The question is at which pressure the effective hole mass of TaAsO4 (Cmmm) comes to 1.725 mₑ, within 0.030 mₑ. It was answered by calculations with PBEsol using VASP. The settings available for the runs are limited to 0, 1.5, 3 and 4.5 GPa.

At 0 GPa, the first calculation yielded 2.060 mₑ. With the first run placed at the end of the range and its value found to be too high, the settings on one side were excluded. The calculation at 1.5 GPa followed and gave 1.869 mₑ. By a linear estimate, the target is reached at about 2.6 GPa. The run at the nearest setting, 3 GPa, yielded 1.786 mₑ. A straight line through the last two runs reaches the target at about 4.1 GPa. The nearest available setting, 4.5 GPa, gave 1.647 mₑ. The search was concluded without success. Neighbouring settings 3 GPa and 4.5 GPa give results on either side of 1.725 mₑ, but outside the tolerance. A linear estimate puts the target at roughly 3.7 GPa, while the best available result is 1.786 mₑ, for 3 GPa.